We look for the strain along [010] under uniaxial stress that brings the transverse strain of Ge2N2O (Imm2) to 0.312 % (tolerance 0.060 %), calculating with PBE in Quantum ESPRESSO. The available settings are -3, -1.5, +1.5 and +3 %, and no others.

We start at -3 % and get 0.520 %.

So far the result is too high. We know that a crystal that is stretched in one direction usually shrinks across it. That points to -1.5 %, which gives 0.273 %.

Good enough. The search is finished.

An interpolation between the runs suggests that 0.312 % is hit exactly at about -1.74 %.